## Searching crystals of space group Cmce for a wanted formation energy

Out of 8 crystals of space group Cmce, which one has a formation energy of -1.47 eV/atom (within 0.09 eV/atom)? To find out, we calculated the formation energy for the candidates one after the other, using LDA in SIESTA 5.4.2.

The table below lists the volume per atom of each candidate, taken from earlier calculations.

```
candidate  volume per atom (Å³)
Ca2IrO4                    12.0
Ca2TaO4                    12.6
PtGe2                      17.2
RuGe2                      15.9
Li3InO2                    12.7
NiGe2                      14.5
CoGe2                      13.8
PdGe2                      16.9
```

Our choice was guided by earlier results for crystals of space group Cmce, where those with a larger volume per atom mostly also have a higher formation energy.

First we calculated Ca2TaO4: -3.40 eV/atom. That falls short of the target. Moving to a larger volume per atom, we tried RuGe2 at 15.9 Å³, which gives -0.09 eV/atom. The linear estimate from the last two results is a volume per atom of about 14.5 Å³. We chose NiGe2, the nearest of those left at 14.5 Å³, and got -0.21 eV/atom. This is higher than we want, so we went to Li3InO2, whose volume per atom of 12.7 Å³ is smaller. We get -1.46 eV/atom. Since this is within the tolerance of the target, we can stop here.